The question is at which strain along [11-20] under uniaxial stress the minimum direct gap of HfSiC2 (P6_3mc) comes to 1.01 eV to within 0.02 eV. It is answered by calculations with optB88-vdW in VASP 6.6.1. Geometries were taken from a prior relaxation with PBEsol. The protocol allows calculations at -3, -1.5, 0, +1.5 and +3 % and at no intermediate or further settings.

At +1.5 % the first result is 1.24 eV. The value exceeds the target, and one run does not show which way to go, so +3 % is tried next. It gives 1.31 eV. On a linear estimate the target lies at about -3.4 %. Of the settings available, -3 % is nearest. It gives 0.87 eV. Drawing a straight line through the two latest results puts the target near -1.1 %, so the next run is at -1.5 %. It gives 1.01 eV. The value is within the tolerance, which ends the search after four runs.